### Locating the share of Se replaced by S at which CdSe (wurtzite) attains a prescribed Debye temperature

We ask what share of Se replaced by S brings the Debye temperature of CdSe (wurtzite) to 212 K, allowing a deviation of 2 K. The answer is sought through calculations with PBEsol in VASP 6.6.1. It should be kept in mind that the available settings are restricted to 0, 25, 50, 75 and 100 %, and no calculation can be performed between or beyond them.

At 0 %, the starting point, the result is 180 K. Since the first run used a boundary setting and fell short of the target, there was no choice about the direction in which to proceed. The following run, with 50 %, gave 195 K. Since the last step moved towards the target without reaching it, the setting is carried on to 100 %, which yields 217 K. Since the target falls between the values found at 50 % and 100 %, we try 75 %, which lies between them, and obtain 205 K. The search therefore stops here. The target value 212 K lies between the results for the adjacent settings 75 % and 100 %, but both miss it by more than the tolerance allows. The better of the two is 100 %, with 217 K, while a straight line through both results meets the target at approximately 90 %.

The runs described above are collected in the following table in the order in which they were carried out.

\begin{tabular}{lr}
\hline
share replaced (\%) & elastic Debye temperature (K) \\
\hline
0 & 180 \\
50 & 195 \\
100 & 217 \\
75 & 205 \\
\hline
\end{tabular}